## Finding the pressure that gives GaAs (zinc blende) the isotopically pure lattice thermal conductivity at 300 K we want

Here we're looking for the pressure that gives GaAs (zinc blende) an isotopically pure lattice thermal conductivity at 300 K of 37.3 W/(m K), within 0.3 W/(m K). The calculations are done with PBEsol in GPAW 26.7.0. Keep in mind that the choices are 0, 1, 2 and 3 GPa. We can't do a run at any other setting.

Our first run is at 0 GPa, and it comes out at 36.4 W/(m K).

Here the first run already used the outermost setting and landed too low. With only one side left to try, we take 1 GPa, and the result is 38.0 W/(m K). Neither 0 GPa nor 1 GPa gets within the tolerance of the target, even though 37.3 W/(m K) falls between their results and there is no setting in between. Of the two, 1 GPa comes closest, at 38.0 W/(m K). Drawing a line between them, we'd expect to reach the target near 0.6 GPa.